Among 13 crystals of three elements, we search for one whose transverse speed of sound is 3.35 km/s within 0.10 km/s. The candidates are calculated one by one with PET-OMAD-S+D3(BJ), using UPET 0.3.1.

From earlier calculations, the mean nearest-neighbour distance of each candidate is already known. The values are listed below.

<table>
<tr><th>candidate</th><th>mean nearest-neighbour distance (Å)</th></tr>
<tr><td>Sr4Se3S (Pm-3m)</td><td>3.031</td></tr>
<tr><td>Mg4CdS5 (I-4m2)</td><td>2.429</td></tr>
<tr><td>Ga4InSb5 (I-4m2)</td><td>2.635</td></tr>
<tr><td>ZnIn2Se4 (Ama2)</td><td>2.497</td></tr>
<tr><td>Zn5Te3Se2 (I-4m2)</td><td>2.501</td></tr>
<tr><td>Ga5As4P (R3m)</td><td>2.395</td></tr>
<tr><td>ZnSiN2 (P3m1)</td><td>1.773</td></tr>
<tr><td>AlB3P4 (P-4m2)</td><td>2.009</td></tr>
<tr><td>LuInN2 (I4_1/amd)</td><td>2.278</td></tr>
<tr><td>ZnCd3Se4 (Pc)</td><td>2.510</td></tr>
<tr><td>Si7PbC8 (Pm)</td><td>1.889</td></tr>
<tr><td>Mg3Cd5S8 (Pm)</td><td>2.450</td></tr>
<tr><td>Ti3Si3N8 (P-6)</td><td>1.780</td></tr>
</table>

In crystals of three elements, as earlier results show, the transverse speed of sound mostly decreases as the mean nearest-neighbour distance becomes larger. This served as our guide in the search.

1. We start with Zn5Te3Se2, which gives 2.06 km/s.
2. Too low, so we move to a smaller mean nearest-neighbour distance. The candidate LuInN2 has 2.278 Å and gives 3.39 km/s.

This crystal is the one the search was after. Finding it took two runs in total.